# Selection from crystals that contain barium by mean nearest-neighbour distance

Which of 15 crystals that contain barium has a mean nearest-neighbour distance of 2.148 Å, within 0.030 Å? The mean nearest-neighbour distance is calculated with r2SCAN in VASP, one candidate at a time.

The candidates and their known mean atomic mass are as follows.

| candidate | mean atomic mass (u) |
|---|---|
| BaSbO3 (C2/m) | 61.42 |
| BaSrHfSnO6 (P4_2/m) | 61.81 |
| Ba2TaBiO6 (Amm2) | 76.06 |
| BaPd2 (cubic Laves) | 116.72 |
| BaNb2PbO6 (P4/mmm) | 62.63 |
| BaSrNb2O6 (P4/mmm) | 50.68 |
| BaSrZrHfO6 (F-43m) | 59.07 |
| BaPbO3 (Imma) | 78.51 |
| BaCa3Zr4O12 (P-42m) | 40.72 |
| BaSrO4 (P4/mmm) | 48.16 |
| Ba3Cu (Cmmm) | 118.88 |
| Ba2TaSbO6 (Fm-3m) | 67.34 |
| Ba3Pb2O7 (I4/mmm) | 78.20 |
| BaMg2AsP (P4mm) | 58.37 |
| Ba2SrHf4SnO12 (I4/mmm) | 69.35 |

Among crystals that contain barium, those with a higher mean atomic mass have mostly had a larger mean nearest-neighbour distance in earlier results, and the search uses this as a guide. For BaMg2AsP, the first candidate, the mean nearest-neighbour distance comes out as 2.682 Å. This is above the target, so the next candidate has a lower mean atomic mass: BaCa3Zr4O12, with a mean atomic mass of 40.72 u. It gives 2.177 Å. The search ends here, since this crystal meets the target within the tolerance.